This search asks which of 11 crystals that contain germanium reaches an effective electron mass of 0.29 mₑ, within 0.01 mₑ. The effective electron mass is computed for a single candidate at each step, with LDA in SIESTA. The crystal structures were relaxed beforehand with PBEsol. Earlier calculations give the minimum direct gap of each candidate, listed below.

```
candidate   structure  minimum direct gap (eV)
MgGeO3           C2/m                     2.47
HfSiGe2O8        Pmmm                     1.28
Ge2TeS             Cm                     0.46
Si2GeSnO8        Cmm2                     2.19
Sc2SiGeO7          Cm                     4.48
Mg2SiGeO6          Cm                     3.24
Ba2ZrGeO6        Amm2                     2.32
Si3Ge2            R3m                     0.83
HfSi2Ge3N8         Pm                     2.40
Hf2SiGeO8       P-4m2                     2.98
SiGeO4         P2_1/c                     2.79
```

Earlier results for crystals that contain germanium show that those with a larger minimum direct gap mostly have a larger effective electron mass. We use this to guide the choice.

Our first calculation is for Si2GeSnO8, and it gives an effective electron mass of 0.31 mₑ. That is too high, so the next candidate should have a smaller minimum direct gap: Si3Ge2, with 0.83 eV. It gives 0.29 mₑ. That matches the target of 0.29 mₑ, so this is the crystal we were looking for, found after two runs.